Aim: find the biaxial strain in the (010) plane at which Sc2SiGeO7 (Cm) has a band gap of 4.93 eV (tolerance 0.01 eV). Method: r2SCAN+rVV10, run in VASP 6.6.1. Before these runs the structures were relaxed with a different method, PBE. The available settings are 0, +0.8, +1.6 and +2.4 %. No runs are possible between or beyond them.

First run at +2.4 %: 4.77 eV. A value below the target at the end of the range leaves only one direction open. The run with +0.8 % comes next and gives 4.93 eV. This is close enough to 4.93 eV, so the search ends here, after two runs.